**Finding the strain along [010] under uniaxial stress that gives Sr2LaTaAs4 (C2/m) a target volume per atom**

At which strain along [010] under uniaxial stress does the volume per atom of Sr2LaTaAs4 (C2/m) come to 26.89 Å³, within 0.01 Å³? We answer this with PBE calculations in SIESTA. Runs are available at -0.5, 0, +0.5 and +1 % and at no other setting.

Our first run uses 0 % and returns 26.83 Å³. The value so far is too low. Since stretching a crystal usually gives it more volume, the search moves to +1 %, which gives 26.94 Å³. A straight line through the two latest points meets the target near +0.55 %. At +0.5 %, the closest available setting, we obtain 26.89 Å³. With this the search reaches 26.89 Å³ within the tolerance and stops.